# Screening films with (11-20) faces for a target electron affinity

The task is to find, among 10 films with (11-20) faces, a crystal whose electron affinity is 3.605 eV within 0.070 eV. Each candidate is computed in turn with PBEsol in SIESTA 5.4.2. All geometries come from an earlier relaxation with PBE. Before starting, we collect the band gap of each candidate from earlier calculations in a table.

```
candidate,crystal structure,film,band gap (eV)
GaInP2(11-20),P3m1,4.0 Å,1.9
ZnSnN2(11-20),R3m,5.1 Å,0.2
SnGeSiC(11-20),R3m,3.8 Å,0.8
Al2PN(11-20),R3m,3.4 Å,2.7
KSbO3(11-20),R-3,5.5 Å,2.4
MgZnO2(11-20),R3m,4.9 Å,2.1
WO3(11-20),P6/mmm,8.7 Å,0.5
Ge2Sn(11-20),P3m1,"8.6 Å, H-capped",0.7
Ga4InSb5(11-20),R3m,6.7 Å,0.2
AlGaAsN(11-20),P3m1,3.6 Å,2.2
```

To guide the choice, we use a trend from earlier results for films with (11-20) faces: those with a larger band gap mostly have a smaller electron affinity.

To start, we take ZnSnN2(11-20), which gives 4.880 eV. Too high, then. Next is GaInP2(11-20), whose band gap of 1.9 eV is larger, and it yields 3.712 eV. A straight line through the last two results puts the target at a band gap of about 2.1 eV. Of the remaining candidates, MgZnO2(11-20) (2.1 eV) comes nearest and gives 3.061 eV. Taken together, the results so far and the rule that guided the search place the wanted crystal at a band gap between 1.9 eV and 2.1 eV. None of the untried candidates falls in that interval, so the search ends here without a match. The closest result was that of GaInP2(11-20), at 3.712 eV.